Sought among 11 crystals of space group C2/m: a Young's modulus of 347 GPa, within 10 GPa. Candidates are calculated one at a time with PET-MAD-S 1.6 in UPET 0.3.1. Known volumes per atom of the candidates, taken from earlier calculations, are listed below.

```
candidate,volume per atom (Å³)
Na3ClF2,15.433
Pb6Te3Se2S,31.817
Sc4InN5,11.562
ZrWSi4,15.071
NbAs2,18.370
AlGaSe3,22.450
Mg2TaN3,10.400
WMoSi2Ge2,14.146
Ag3SbTe4,27.178
TiGa6W,14.937
Y6ScInN8,14.031
```

For crystals of space group C2/m, earlier results link a larger volume per atom mostly to a lower Young's modulus. The choice of candidates follows this. Ag3SbTe4 first. Its Young's modulus comes out as 33 GPa. Since the result falls short, the next pick has a smaller volume per atom: Mg2TaN3 at 10.400 Å³, yielding 349 GPa. Match found after two runs: this crystal meets 347 GPa within tolerance.